We are looking among 13 crystals of four elements for one with a mean nearest-neighbour distance of 2.4564 Å, give or take 0.0400 Å. Each candidate is calculated separately with PBEsol in GPAW. For all candidates the mean atomic mass is known in advance:

| candidate | structure | mean atomic mass (u) |
|---|---|---|
| CsKAg2O2 | Immm | 69.96 |
| MgHgHF3 | Cmcm | 47.15 |
| Al2In2BiP3 | Amm2 | 73.19 |
| GeBiSbSe4 | I-4m2 | 102.75 |
| MgGeAsP | P-4 | 50.71 |
| Mg2ZnHgTe4 | Cm | 103.12 |
| Fe4TeSeS2 | P-6m2 | 61.76 |
| KScNb2O6 | I-42m | 36.59 |
| AlGaSbAs | I2_12_12_1 | 73.35 |
| LaV2InO8 | I-4m2 | 40.30 |
| ScInGeTe4 | I-4m2 | 106.12 |
| Pb6TeSe2S3 | C2/m | 135.41 |
| InCuSeS | Pmm2 | 72.35 |

In earlier results for crystals of four elements, the mean nearest-neighbour distance was mostly larger where the mean atomic mass was higher. This tells us which candidate to try next. The first calculation, for Pb6TeSe2S3, gives a mean nearest-neighbour distance of 2.9758 Å. Above the target, so a lower mean atomic mass is next: Mg2ZnHgTe4 with 103.12 u. Result: 2.7109 Å. A straight line through the last two results puts the target at a mean atomic mass of about 72.10 u. The nearest remaining candidate is InCuSeS, at 72.35 u, and it gives 2.3706 Å. Drawing a line through the last two points, the target sits near a mean atomic mass of 80.11 u. AlGaSbAs comes closest with 73.35 u and gives 2.5159 Å. That is too high, so the next pick has a lower mean atomic mass: Al2In2BiP3, at 73.19 u. It gives 2.4744 Å. That is close enough to 2.4564 Å. This crystal is the answer, and the search took five runs.